**Which of the crystals that contain lead has the wanted formation energy?**

The question here is which of 11 crystals that contain lead reaches a formation energy of −1.651 eV/atom, give or take 0.080 eV/atom. We calculated the formation energy one candidate at a time, using MACE-MPA-0 in MACE. Here are the volumes per atom of all the candidates, as found in earlier calculations.

| candidate | structure | volume per atom (Å³) |
|---|---|---|
| Si3Ge5Pb2 | I-4m2 | 25.25 |
| LaTiAlPbO6 | P4_2/mmc | 11.85 |
| SiGe5Sn2Pb2 | C2 | 28.44 |
| SiGePbN4 | Pm | 13.87 |
| GePb2O6 | C2 | 13.81 |
| SrRu2PbO6 | Imm2 | 12.71 |
| SnPbO2 | R3m | 19.02 |
| Ca2PbP2 | P-4m2 | 26.93 |
| Si5Ge6Pb | P3m1 | 23.29 |
| AgPbI3 | Cmcm | 37.55 |
| NbSnPb2O6 | I4/m | 14.00 |

Previous results for crystals that contain lead suggest that the volume per atom and the formation energy tend to rise together: a larger volume per atom mostly means a higher formation energy. We let this guide our choice.

First we calculated Si5Ge6Pb: 0.102 eV/atom. The value is above the target, so we picked LaTiAlPbO6, which has a smaller volume per atom (11.85 Å³). Its result is −2.914 eV/atom. A linear estimate based on the last two results gives a volume per atom of about 16.64 Å³. Of the remaining crystals, SnPbO2 is closest at 19.02 Å³, and its result is −1.146 eV/atom. The linear estimate from the last two results is a volume per atom of about 16.97 Å³. We chose NbSnPb2O6, the nearest of those left at 14.00 Å³, and got −1.799 eV/atom. In the end the search came up empty. To hit −1.651 eV/atom, we would need a crystal whose volume per atom is between 14.00 Å³ and 19.02 Å³, going by the trend in our results and the rule we followed. There is no untried candidate in that range, so we stopped after four runs. The closest value we saw was −1.799 eV/atom, for NbSnPb2O6.